### NbW3SeS7 (Pm): finding the strain along [010] under uniaxial stress that gives a chosen density

This section determines the strain along [010] under uniaxial stress at which NbW3SeS7 (Pm) attains a density of 7.74 g/cm³, with a tolerance of 0.01 g/cm³. All runs use GFN1-xTB in tblite. Calculations can be run only at the settings -1.5, -0.75, 0, +0.75 and +1.5 %.

Starting at 0 %, we obtain 7.70 g/cm³. The value so far is too low. It is known that stretching a crystal usually lowers its density. The next setting is therefore -0.75 %, on the side this points to. It gives 7.74 g/cm³. The tolerance is satisfied. The search therefore ends.